**Volume per atom of Co2NiPt (P3m1) as a function of strain along [1-100] under uniaxial stress**

We search for the strain along [1-100] under uniaxial stress that brings the volume per atom of Co2NiPt (P3m1) to 12.467 Å³. The tolerance is 0.005 Å³. All runs use MACE-MPA-0 in MACE. Runs are possible only at -2.4, -1.6, -0.8 and 0 %.

The first run, at 0 %, gives 12.506 Å³. The value so far is too high. We know that stretching a crystal usually gives it more volume. This points to -1.6 % as the next setting. It gives 12.432 Å³. A straight line through the two latest points suggests -0.84 %. Running at -0.8 %, as close as the settings allow, gives 12.468 Å³. The tolerance is met, so the search ends. It took three runs in total.